We search 13 crystals that contain tin for a density of 6.9 g/cm³, within 0.1 g/cm³, calculating one candidate at a time with PBE in the unnamed code.

The following list gives the known mean atomic mass for all candidates.

```
candidate  structure  mean atomic mass (u)
SnSe2         rutile                 92.22
SnPb2O3       P4/nmm                 96.85
Sn2Sb         P6/mmm                119.73
RuSnC2      P6_3/mmc                 60.95
SnSe2S4         Ama2                 57.84
MgSnO4        P4/mmm                 34.50
TlSn2         I4/mmm                147.27
Sn2C          I4/mmm                 83.14
GeSn5          P-3m1                111.03
Ge5Sn           P3m1                 80.31
SnSb3         I4/mmm                121.00
MgSn6N           R-3                 93.82
Sn3PbS4           Pm                 86.45
```

Among crystals that contain tin, a higher mean atomic mass has mostly gone together with a higher density in earlier results. This trend, which we apply only within crystals that contain tin, guides our choice.

For the first candidate, SnSe2S4, the calculation gives 3.8 g/cm³. The value is too low. A higher mean atomic mass should help, so we take Sn2Sb, whose mean atomic mass is 119.73 u, and obtain 7.2 g/cm³. A linear estimate based on the last two results gives a mean atomic mass of about 114.27 u, and GeSn5, with 111.03 u, is closest among the remaining candidates. Its result is 6.9 g/cm³. For GeSn5 we obtain 6.9 g/cm³, close enough to 6.9 g/cm³, so the search is complete after three runs.